The question here is at which biaxial strain in the (110) plane the volume per atom of Ga5Sb4As (I-4m2) reaches 28.60 Å³, within 0.07 Å³. I answered it with PBE calculations in VASP. Keep in mind that we can run it at -1, 0, +1 and +2 %, and at no other setting.

Starting at 0 %, the result was 28.72 Å³. Up to now the value is too high. It is known that stretching a crystal usually gives it more volume. Following that, the search moves on to −1 %, where the result is 28.39 Å³. The closest result comes from 0 %, at 28.72 Å³, and it still lies outside the tolerance. The target of 28.60 Å³ sits between the results for −1 % and 0 %, two neighbouring settings, and a straight line between those results would reach it at about −0.4 %.